**Dependence of the mean nearest-neighbour distance of Ni3Au (R-3m) on shear strain between [1-100] and [11-20]**

The shear strain between [1-100] and [11-20] at which Ni3Au (R-3m) has a mean nearest-neighbour distance of 2.5280 Å (tolerance 0.0006 Å) is determined from a series of EAM calculations with LAMMPS. Calculations are available only at 0, +0.75, +1.5 and +2.25 %.

The search begins at 0 % with a result of 2.5317 Å. Run 1 was placed at a boundary setting and returned a value above the target. All remaining candidates lie on one side of it. The next run, at +1.5 %, returned 2.5241 Å. A straight line through the last two results puts the target near +0.73 %. At +0.75 %, the nearest setting available, the value is 2.5280 Å. This satisfies the tolerance for the target value 2.5280 Å, and the search ends after three runs.